# Search over biaxial strain in the (010) plane for a target volume per atom in K2HBrO (P2_1/m)

At which biaxial strain in the (010) plane does the volume per atom of K2HBrO (P2_1/m) come to 22.9 Å³, within 0.1 Å³? Calculations with PBEsol in VASP are used to answer this. The available settings were limited to -1.6, -0.8, 0, +0.8 and +1.6 %.

The first run, at -1.6 %, gives 21.9 Å³. The value so far is too low. Since stretching a crystal usually gives it more volume, the next setting is 0 %, which gives 22.4 Å³. A straight line through the last two runs reaches the target at about +1.60 %. The nearest available setting is +1.6 %, which gives 22.9 Å³. This is within the tolerance, and the search ends after three runs.

The table that follows gives every run in the sequence in which it was carried out.

```json
[
  {"strain (%)": -1.6, "volume per atom (Å³)": 21.9},
  {"strain (%)": 0, "volume per atom (Å³)": 22.4},
  {"strain (%)": 1.6, "volume per atom (Å³)": 22.9}
]
```